For SnC (P6_3mc), the minimum direct gap depends on biaxial strain in the (0001) plane. The aim is a value of 0.60 eV, within 0.02 eV. The calculations are done with PBE in the unnamed code. The settings at which a calculation may be performed are restricted to 0, +1.2, +2.4 and +3.6 %.

The first result is 0.71 eV. It comes from the run at 0 %. The first value was too high. It came from a setting at the end of the range. Every other setting lies on the same side. We try +1.2 % and get 0.59 eV. This result is within the tolerance. In total the search used two runs. An interpolation between the runs gives a setting of about +1.10 % for exactly 0.60 eV.